**A screen of crystals of space group C2/m for a chosen volume per atom**

Target: a volume per atom of 10.6 Å³, within 0.5 Å³, from a pool of 15 crystals of space group C2/m. Each run covers one candidate, using PBEsol in VASP.

The candidates and their known mean atomic masses are as follows.

| candidate | mean atomic mass (u) |
|---|---|
| MoP2 | 53 |
| La2TeSO2 | 78 |
| Bi4BrNO4 | 99 |
| MgTiO3 | 24 |
| TaGaN2O | 59 |
| CrFe4 | 55 |
| Hf5C5O2 | 82 |
| CaZnAg | 71 |
| Li3NbV3O8 | 26 |
| Pb7Te2S5 | 133 |
| Co2Rh3Ru | 88 |
| LuYSi2O7 | 39 |
| Sr2HfTiN4 | 57 |
| Ti5MoC6 | 34 |
| Li3Co2CuO6 | 25 |

The choice is guided by earlier results for crystals of space group C2/m: where the mean atomic mass is higher, the volume per atom is mostly larger as well.

A first run on La2TeSO2 yields 20.8 Å³. Too high. Moving to a lower mean atomic mass, we try MgTiO3 (24 u) and get 10.4 Å³. With this result, the crystal that was looked for is found after two runs.